## Selection from crystals that contain magnesium by density

Among 14 crystals that contain magnesium, a crystal with a density of 3.45 g/cm³, within 0.10 g/cm³, was sought. The density was calculated for one candidate at a time with HISS in the unnamed code. The candidates and their known values of mean atomic mass are given in the table below.

```
candidate              mean atomic mass (u)
MgAg2SiSe4 (I-42m)                       73
MgZnO2 (P3m1)                            30
MgBeSi2As4 (I-4)                         49
BaMgSi3 (I-4m2)                          49
Mg2Sc6O (Fm-3m)                          37
BaMgIn3 (I-4m2)                         101
Mg2Sc6N (Fm-3m)                          37
Mg2Si (antifluorite)                     26
MgGeBi2 (I-42d)                         129
MgAg2SnTe3S (Cc)                         97
MgCuAgSiSe4 (I-4)                        67
BaMgAl3 (I-4m2)                          49
MgS (wurtzite)                           28
MgZnSi (half-Heusler)                    39
```

For crystals that contain magnesium, earlier results indicate that the density tends to be higher when the mean atomic mass is higher. This was used to select the next candidate. First, BaMgIn3 was calculated. The result is 5.73 g/cm³. This is above the target, so a crystal with a lower mean atomic mass was chosen next: MgBeSi2As4, whose mean atomic mass is 49 u. It gives 3.87 g/cm³. The result is too high. The next candidate, MgZnSi, has a lower mean atomic mass (39 u) and gives 3.49 g/cm³. With this result within the tolerance, the search is complete. It required three runs.